Target: a change in volume per atom of -1.12 % ± 0.20 % for Cr2O3 (R-3c). The setting varied is pressure, and each run is a PET-OMat-S calculation in UPET. The available settings are limited to 2.5, 5, 7.5 and 10 GPa.

A first calculation at 10 GPa returns -4.54 %. An undershoot at the very first run, which used the outermost setting, leaves a single direction open. Moving one step in that direction, to 7.5 GPa, gives -3.50 %.

The last two runs, joined by a straight line, point to about 1.8 GPa. Taking the nearest available setting, 2.5 GPa, gives -1.24 %. This meets the target within the tolerance, and the search finished after three runs.

All of the runs described above are given in the following table, in the order in which they were made.

```
pressure (GPa)  change in volume (%)
10                             -4.54
7.5                            -3.50
2.5                            -1.24
```